We're searching for the biaxial strain in the (001) plane that gives Rb2Zn3GeAs4 (C222) a strain normal to the plane of 0.79 %, plus or minus 0.20 %, by running PET-MAD-S 1.6 in UPET 0.3.1 at several settings. We can only run the calculation at a fixed set of settings, namely -2, -1, +1 and +2 %.

At +2 %, the first calculation comes out at -1.53 %. The current value is too low. It is known that a crystal that is stretched in a plane usually gets thinner across it. Following that, the next setting is +1 %, with a result of -0.76 %.

A linear estimate from the last two points puts the target near -1.0 %. So we go to -1 %, the closest available setting, and get 0.76 %. This is close enough to the target of 0.79 %, and we can stop.

To keep track, the table below lists every run so far in the order it was carried out.

```json
[
  {"strain (%)": 2, "normal strain (%)": -1.53},
  {"strain (%)": 1, "normal strain (%)": -0.76},
  {"strain (%)": -1, "normal strain (%)": 0.76}
]
```